**MnHO2 (P2_1/c): choosing the pressure to obtain a given band gap**

To find the pressure that brings the band gap of MnHO2 (P2_1/c) to 0.36 eV within 0.02 eV, a series of WC calculations was run in GPAW. Before these calculations, the structures were relaxed using r2SCAN. Calculations are, however, available only at 0, 4, 8 and 16 GPa, so the answer must be drawn from these settings alone.

The first run, at 0 GPa, gives 0.81 eV. At the extreme setting tried first, the value came out too high. This leaves only the settings on one side of it, and of these 4 GPa is the next to be tried, yielding 0.66 eV. Continuing in the same direction to 8 GPa, one obtains 0.54 eV. A linear estimate from the last two points places the target near 14.0 GPa, so the next run is at 16 GPa, the closest setting available. It gives 0.35 eV. This falls within the tolerance, and the search concludes after four runs.